This section searches for the pressure that gives Pt2Si (P6_3/mmc) a density of 16.192 g/cm³, with a tolerance of 0.050 g/cm³. All runs use PBE, as implemented in VASP 6.6.1. The available settings are limited to 0, 3, 6 and 12 GPa.

We start at 6 GPa, which gives 15.756 g/cm³. The value so far is too low. Since pressure raises the density, the next setting is 12 GPa, which gives 16.215 g/cm³.

This meets the target of 16.192 g/cm³ within the tolerance, and no further runs are needed. Interpolation between the runs places exactly 16.192 g/cm³ at about 11.70 GPa.